Problem: find the pressure at which the volume per atom of NiAu3 (Cu3Au type) reaches 15.91 Å³ within 0.04 Å³. The volume per atom is calculated with PBE in CP2K 2026.2. Only the settings 0, 2, 4, 6 and 8 GPa can be computed.

The search begins at 4 GPa, where the value obtained is 15.80 Å³. The current result is too low, and pressure lowers the volume per atom. The search therefore moves to 0 GPa. Result: 16.19 Å³. A straight line through the two most recent runs puts the target at roughly 2.9 GPa. The next run uses 2 GPa, the closest possible setting, and yields 15.99 Å³. None of the available settings gives a result within the tolerance of the target value. The results for 2 GPa and 4 GPa, which are neighbours, enclose 15.91 Å³. The closer one belongs to 2 GPa and amounts to 15.99 Å³. Linear interpolation places the target at about 2.8 GPa.

The runs are summarized in the following table, in chronological order.

```
pressure (GPa)	volume per atom (Å³)
4	15.80
0	16.19
2	15.99
```